Dependence of the band gap of YHSe (P-6m2) on biaxial strain in the (0001) plane

The biaxial strain in the (0001) plane required for the band gap of YHSe (P-6m2) to reach 2.883 eV, within a tolerance of 0.010 eV, is located by a series of PBE0@PBE runs in GPAW 26.7.0. All calculations were carried out on structures previously relaxed with PBE. No settings other than 0, +0.5, +1 and +1.5 % were available for the calculations.

The search is started at 0 %, where 2.956 eV is obtained.

The value from the first run at an extreme setting was found to be too high, which left settings on one side only. +1 % was taken next and gave 2.818 eV.

A linear estimate from the last two runs places the target near +0.53 %, so the closest available setting, +0.5 %, is used next and yields 2.887 eV.

This result is within the tolerance, so the search was concluded.